In this example we ask at which thickness of a hydrogen-capped film with (110) faces the ionisation energy of SiGe (zinc blende) reaches 4.711 eV, within 0.010 eV. We answer the question with calculations using RPBE in VASP 6.6.1. The crystal structures used here had previously been relaxed with PBE. Only the settings 6, 7.9, 9.9 and 11.9 Å are available for the calculations.

To begin with, we try 9.9 Å, and the result is 4.518 eV. This is too low. Since a single run does not tell us in which direction to go, we make a second run at 11.9 Å, which gives 4.479 eV.

Since the last step took us further from the target, we try 7.9 Å, on the opposite side. The result is 4.587 eV. We are still short of the target, although the direction is right. We therefore proceed to 6 Å and find 4.715 eV. This lies within the tolerance, and we stop the search at this point.